At what biaxial strain in the (0001) plane does the in-plane stress of Cu2AgSn (P-6m2) reach -1.95 GPa, within 0.30 GPa? We answer this with LDA calculations in CP2K 2026.2. Runs are limited to -1.6, -0.8, +0.8 and +1.6 %, and no intermediate settings are available.

The initial calculation at +0.8 % yields 1.26 GPa.

So far the value is too high. It is known that more stretching needs more tensile stress. The search therefore moves to -1.6 %, which gives -2.68 GPa.

A linear estimate from the last two results places the target near -1.16 %. We therefore run at -0.8 %, the closest available setting, and obtain -1.34 GPa.

The target of -1.95 GPa falls between the results obtained for -1.6 % and -0.8 %, two adjacent settings, and both miss it by more than the tolerance. The search therefore ends with -0.8 % as the closest setting, at -1.34 GPa. A straight line through the two results reaches the target near -1.16 %.